Data on crystals that contain aluminium: selection by longitudinal speed of sound

Which of 13 crystals that contain aluminium has a longitudinal speed of sound of 7.2 km/s, within 0.2 km/s? The longitudinal speed of sound is calculated for one candidate at a time, with vdW-DF-cx in SIESTA.

Values of the volume per atom from earlier calculations are given below for all candidates.

```
candidate,structure,volume per atom (Å³)
CaAl2,P6/mmm,22.194
AlN,wurtzite,10.608
Al3CuP2Se2,P-4m2,21.531
AlHgSbSe,R3m,29.532
Al3CuP2Te2,P-4m2,24.176
AlTlSb2,P-4m2,33.601
LiZrAlPd,F-43m,15.906
LiTiAlPd,F-43m,14.383
AlGa2As3,I-4m2,23.627
Sc2AlGaN4,P4/mmm,10.355
AlCo,CsCl type,11.481
GaAlN2,P3m1,11.132
BaAlSiH,P3m1,20.739
```

In the earlier results for crystals that contain aluminium, the longitudinal speed of sound was mostly lower for crystals whose volume per atom is larger. This trend guided the order in which candidates were examined.

GaAlN2 is calculated first. A longitudinal speed of sound of 8.5 km/s is obtained. The last value lies above the target. Moving to a larger volume per atom, LiZrAlPd (15.906 Å³) is calculated, and 6.0 km/s is obtained. A straight line through the last two results puts the target at a volume per atom of about 13.614 Å³. Of the remaining candidates, LiTiAlPd comes closest (14.383 Å³), and it gives 6.4 km/s. The straight line through the two latest results indicates a volume per atom of about 11.337 Å³. Among those left, AlCo, at 11.481 Å³, is nearest. It yields 7.3 km/s. The target of 7.2 km/s is matched within the tolerance by this crystal, and the search was closed after four runs.